Among 11 crystals of space group Pm, I searched for one with a shear modulus of 47.5 GPa, to within 2.0 GPa, calculating candidates one by one with SevenNet-0 in SevenNet. I list the formation energy of each candidate here, as known from earlier calculations.

```
candidate      formation energy (eV/atom)
Zr2TiWSi4                         -0.7148
MgZn6CdO8                         -1.5523
HfTiSiGe                          -0.7229
ZrSi2GeO8                         -2.4576
ScBiSb2Te3Se3                     -0.5389
InAg7AuSn                          0.0189
Ni3RuSi4                          -0.5576
TiTaSiGe                          -0.5733
Ni3PtSiGe3                        -0.4086
GeSn2N4                            0.1663
PdPt3Ge4                          -0.4910
```

In earlier results for crystals of space group Pm, the formation energy and the shear modulus mostly move in opposite directions, with a higher formation energy usually meaning a lower shear modulus. This guides my choice. My first calculation is for InAg7AuSn. The result is 10.4 GPa. The value falls short, so the next candidate is Zr2TiWSi4, with the lower formation energy of -0.7148 eV/atom. I get 50.6 GPa. The result is too high. Next is Ni3RuSi4, whose formation energy is higher at -0.5576 eV/atom, and it gives 45.0 GPa. Too low, so I move to a lower formation energy and pick TiTaSiGe (-0.5733 eV/atom). The result is 46.4 GPa. This crystal meets the target within the tolerance, and I stopped after four runs.